This entry tracks the search for the share of C replaced by N that brings the lattice parameter a of NbC (rock salt) to 4.419 Å, within 0.003 Å, using PBE calculations in VASP 6.6.1. We only have calculations at 0, 25, 50, 75 and 100 %, so those are the settings to choose from.

Starting at 50 %, we get 4.451 Å. That is too high, and one run doesn't show which way to go, so a second run follows at 75 %. It gives 4.435 Å. Going by a straight line through the last two runs, the target should be at about 100 %. Running at the nearest setting, 100 %, gives 4.418 Å. This is close enough to the target of 4.419 Å, and the search ends after three runs.